**Finding the thickness of a film with (111) faces that gives Pt (fcc) a desired density of states near the Fermi level**

Suppose we need the density of states near the Fermi level of Pt (fcc) to be 2.14 states/eV per atom, within 0.01 states/eV per atom. Calculations with PBEsol in Quantum ESPRESSO 7.5 tell us which thickness of a film with (111) faces achieves this. Calculations are available only at the following settings: 6.8, 11.4, 15.9 and 20.5 Å.

We begin at 15.9 Å and obtain 1.86 states/eV per atom. That falls short of the target. To learn which direction helps, we make a second run at 11.4 Å, which gives 1.99 states/eV per atom. Continuing in the same direction to 6.8 Å gives 2.13 states/eV per atom, as the previous step had not gone far enough. This is within the tolerance, so the search ends here after three runs.